# Dependence of the volume per atom of YSc2In2N5 (Imm2) on biaxial strain in the (001) plane

At what biaxial strain in the (001) plane does YSc2In2N5 (Imm2) have a volume per atom of 13.05 Å³, within 0.02 Å³? Calculations with PBE in SIESTA answer this. Calculations are available only at the following settings: -0.8, 0, +0.8 and +1.6 %.

The first run, at 0 %, gives 12.91 Å³.

At this point the value is too low. From physics, stretching a crystal usually gives it more volume, so +1.6 % comes next, with a result of 13.21 Å³.

On a straight line through the previous two results the target falls at about +0.75 %. Running at +0.8 %, the nearest setting, gives 13.06 Å³.

Here the result is close enough to 13.05 Å³ to fall within the tolerance, which ends the search.